## Finding the biaxial strain in the (0001) plane at which VMoSe2S2 (P-6m2) reaches a chosen strain normal to the plane

For VMoSe2S2 (P-6m2), the question is what biaxial strain in the (0001) plane gives a strain normal to the plane of -0.42 %, within 0.06 %. Runs at different settings were calculated in VASP 6.6.1 with PBE+D3(BJ). It should be kept in mind that runs are possible only at -1.5, -0.75, +0.75 and +1.5 %.

The value at +0.75 %, the first setting tried, is -0.31 %.

The current result is too high. From physics it is known that a crystal that is stretched in a plane usually gets thinner across it. Following this, the next run used +1.5 % and gave -0.59 %.

No setting gives a result within the tolerance. The settings +0.75 % and +1.5 % are next to each other, and the target of -0.42 % falls between their results. Of the two, +0.75 % comes closest with -0.31 %, and a linear interpolation places the target at roughly +1.04 %.